At which biaxial strain in the (10-10) plane does the mean nearest-neighbour distance of Si5Ge2SnC4 (P3m1) reach 1.9611 Å, within 0.0020 Å? I answer this question with calculations using PET-MAD-S 1.6 in UPET 0.3.1. The available data are limited to the settings -1.5, 0, +1.5 and +3 %.

The first run, at 0 %, gives 1.9777 Å. The search has so far produced a value that is too high. As stretching a crystal usually moves its atoms apart, the setting to try next is −1.5 %. Its result is 1.9618 Å. This meets the target of 1.9611 Å within the tolerance, which concludes the search.